Calculations with r2SCAN in VASP are used to establish the biaxial strain in the (001) plane that gives Sc5AlInN7 (Cm) a mean nearest-neighbour distance of 2.181 Å, to within 0.002 Å. No settings other than -2.4, -1.6, -0.8 and 0 % are available for runs.

At 0 %, a value of 2.191 Å is obtained. So far the value is too high. It is known that stretching a crystal usually moves its atoms apart, and the search is therefore moved to -1.6 %, where 2.168 Å results. On a straight line through the last two results the target lies near -0.70 %. This is approximated by -0.8 %, which gives 2.180 Å. The result agrees with the target, 2.181 Å, to within the tolerance. The search is therefore stopped.